## Searching crystals that contain hafnium for a target density

Using MACE with MACE-MPA-0, we go through 16 crystals that contain hafnium, one at a time, to find a density of 5.655 g/cm³ within 0.300 g/cm³. For every candidate, the mean atomic mass is already known and listed here.

```
candidate             mean atomic mass (u)
Hf3WO8 (Cmmm)                           71
HfSiGeSnO8 (Cm)                         44
HfSiO4 (P-3m1)                          45
Hf2C (rutile)                          123
Sr4ZrHf2SnO12 (P2/m)                    55
HfAl2CdO6 (P-3m1)                       44
HfTa2Mo2C5 (C2/m)                       79
Hf2TiCN2 (Imm2)                         74
HfTi2NbO8 (Imm2)                        41
HfGa (WC type)                         124
HfTaNb2C4 (Cmmm)                        74
HfWN2 (P-3m1)                           98
Zr2Hf2SeS7 (Cm)                         70
HfHgO3 (R-3c)                           85
HfTiN (Cmmm)                            80
Ba2SrHf2TiO9 (Cmmm)                     61
```

Earlier results for crystals that contain hafnium show that those with a higher mean atomic mass mostly have a higher density. We use this to guide the choice.

First up is HfWN2. Its density is 14.667 g/cm³.

That is too high, so the next candidate should have a lower mean atomic mass: HfTi2NbO8, with 41 u. It gives 5.845 g/cm³.

That lies close enough to 5.655 g/cm³, so this is the crystal the search was meant to find.